Here is a search problem. Which of these 11 films that contain selenium has an electron affinity of 3.14 eV to within 0.07 eV? We answer it with SIESTA at the PW91 level, one candidate after another. All crystal structures were first relaxed with PBEsol, and the calculations were then done on those structures. Here is the band gap of each candidate, taken from earlier calculations.

```json
[
  {"candidate": "Pb5Se4S(110)", "crystal structure": "I4/mmm", "film": "9.1 Å", "band gap (eV)": 0.768},
  {"candidate": "Mg2Zn3Se2S3(11-20)", "crystal structure": "R3m", "film": "7.9 Å", "band gap (eV)": 2.915},
  {"candidate": "Sn2SeS3(110)", "crystal structure": "Imm2", "film": "5.2 Å", "band gap (eV)": 1.052},
  {"candidate": "Pb3Se2C3O7(010)", "crystal structure": "–", "film": "8 Å, Se at the surface", "band gap (eV)": 1.697},
  {"candidate": "MgSe(11-20)", "crystal structure": "wurtzite", "film": "6.3 Å", "band gap (eV)": 3.004},
  {"candidate": "LiAsSe2(010)", "crystal structure": "Cc", "film": "5.4 Å", "band gap (eV)": 0.998},
  {"candidate": "Cd5SeS4(11-20)", "crystal structure": "R3m", "film": "4.2 Å", "band gap (eV)": 2.326},
  {"candidate": "Pb5Te2Se2S(11-20)", "crystal structure": "R3m", "film": "8.8 Å", "band gap (eV)": 1.066},
  {"candidate": "AlInSe3(11-20)", "crystal structure": "R3c", "film": "6.6 Å", "band gap (eV)": 0.741},
  {"candidate": "CsRbSe(100)", "crystal structure": "P4/nmm", "film": "5.7 Å", "band gap (eV)": 2.018},
  {"candidate": "GaCuSe2(110)", "crystal structure": "I-42d", "film": "5.9 Å", "band gap (eV)": 0.674}
]
```

Earlier results for films that contain selenium show that those with a larger band gap mostly have a smaller electron affinity. We use this to guide the choice.

First up is Cd5SeS4(11-20), with a result of 3.51 eV. Since the result exceeds the target, the next candidate has a larger band gap. This is Mg2Zn3Se2S3(11-20) (2.915 eV), which gives 3.16 eV. This crystal meets the target, and we have found it after two runs.